We have 10 crystals that contain aluminium and want one whose mean nearest-neighbour distance is 1.924 Å, give or take 0.030 Å. We calculate the mean nearest-neighbour distance for one candidate after another with PBEsol+D3 in SIESTA.

We already know the mean atomic mass of every candidate, so we list it here:

| candidate | structure | mean atomic mass (u) |
|---|---|---|
| Rb2NaAlF6 | Fm-3m | 33.5 |
| AlInBiAs | Pmm2 | 106.4 |
| Al2BiSb | R3m | 96.2 |
| Al2SbP | P3m1 | 51.7 |
| Al5InN6 | P31m | 27.8 |
| Al2CdSe4 | I-4 | 68.9 |
| Al2Ga3Sb5 | R3m | 87.2 |
| AlGaIn2O6 | P-6m2 | 42.2 |
| AlGaIn2Sb4 | Pmm2 | 101.7 |
| AlGaCu2O4 | P-3m1 | 36.0 |

Earlier results for crystals that contain aluminium show that those with a higher mean atomic mass mostly have a larger mean nearest-neighbour distance. We use that to pick which candidate to try.

Our first calculation, for Al2CdSe4, gives a mean nearest-neighbour distance of 2.444 Å. Too high. We move to a lower mean atomic mass and take Al5InN6, whose mean atomic mass is 27.8 u. It gives 1.906 Å. Here we find it: this is the crystal we are after.